Here the question is which crystal among 10 crystals of space group P-4m2 reaches a band gap of 2.406 eV, within 0.100 eV. We calculate the band gap candidate by candidate with PBE in FLEUR MaX-R8.1. The structures entering these calculations come from an earlier relaxation with PBEsol. For each candidate we already know the mean atomic mass, as listed below.

| candidate | mean atomic mass (u) |
|---|---|
| Y3Ge2F | 71.83 |
| HfPtS4 | 83.64 |
| WSiGe2 | 89.30 |
| YTaO4 | 55.64 |
| NbGaO4 | 37.77 |
| AlGa3P4 | 45.01 |
| In2SbAs | 106.58 |
| CdZnS2 | 60.48 |
| SiGe2Pb | 95.14 |
| HfTiN2F2 | 48.73 |

Among crystals of space group P-4m2, earlier results show that the band gap is mostly smaller when the mean atomic mass is higher, which gives us a sensible order in which to test the candidates.

As a first candidate we take In2SbAs, which gives 0.000 eV. Because the value is below the target, we look for a lower mean atomic mass and take YTaO4 (55.64 u). Its result is 2.434 eV. The calculation for YTaO4 gives 2.434 eV, within the tolerance, so we stop here after two runs.